Using revPBE in VASP, we determine the biaxial strain in the (001) plane at which LaMnAu2 (P4/mmm) attains a density of states near the Fermi level of 0.628 states/eV per atom, to within 0.004 states/eV per atom. Before these calculations, the crystal structures are relaxed with PBEsol. We compute this quantity only at -1, 0, +1 and +2 %.

At 0 %, the calculation yields 0.644 states/eV per atom. This lies above the target, and one point cannot show how the value changes, so a second run follows at -1 %. It gives 0.626 states/eV per atom. The result meets the tolerance, and no further runs are needed.